### Finding the biaxial strain in the (0001) plane for a target strain normal to the plane in CaZn2 (P6/mmm)

For CaZn2 (P6/mmm), the biaxial strain in the (0001) plane is varied until the strain normal to the plane reaches 2.108 %, within 0.200 %. Each value comes from MACE-MPA-0 in MACE. Only the settings -2, -1, +1 and +2 % are available for runs.

We start at +1 % and obtain -0.986 %.

The value so far is too low. Since a crystal that is stretched in a plane usually gets thinner across it, the next setting is -2 %, which gives 2.245 %. This is within the tolerance, so the search ends.